**Progress on adjusting pressure to bring the band gap of SrTiO3 (P4mm) to a target value**

Using LAK in VASP, we search for the pressure that brings the band gap of SrTiO3 (P4mm) to 2.52 eV, accepting any result within 0.01 eV. The setup allows runs at 0, 5, 10, 15 and 20 GPa only, and nothing in between.

The first run, at 0 GPa, gives 2.38 eV. The first run already used the setting at the end of the range, and its value came out too low. Only settings on one side remain, so the next run used 10 GPa, which gave 2.52 eV. That meets the target of 2.52 eV within the tolerance, which ends the search after two runs.